**Finding the right biaxial strain in the (0001) plane for the density of In4TeSe2S (R3m)**

For In4TeSe2S (R3m), we want a density of 5.510 g/cm³ (within 0.008 g/cm³) and ask which biaxial strain in the (0001) plane gives it. Calculations with PBE+D3(BJ) in VASP were used to find out. The runs were limited to -2.25, -1.5, -0.75 and 0 %, so no other settings were available to us.

The run at -2.25 % comes out at 5.563 g/cm³.
Our current value is too high. From physics we expect that stretching a crystal usually lowers its density. Following that, we chose -0.75 %, and it gave 5.455 g/cm³.
A linear estimate based on the last two runs gives about -1.51 %. We ran -1.5 %, as close to that as possible, and obtained 5.508 g/cm³.
This meets the target of 5.510 g/cm³ within the tolerance, which ends the search.